Pressure needed to reach a target density in AlGa2AsP2 (P3m1)

Using SCAN in GPAW, we determine at which pressure the density of AlGa2AsP2 (P3m1) comes to 4.12 g/cm³, within 0.01 g/cm³. For this question, results exist at 0, 2, 4 and 6 GPa only.

The search starts at 0 GPa, and the value there is 3.95 g/cm³.

The value so far is too low. Since pressure raises the density, the next setting to try is 4 GPa, which gives 4.12 g/cm³. At 4 GPa the result, 4.12 g/cm³, lies close enough to 4.12 g/cm³, and the search ends after two runs.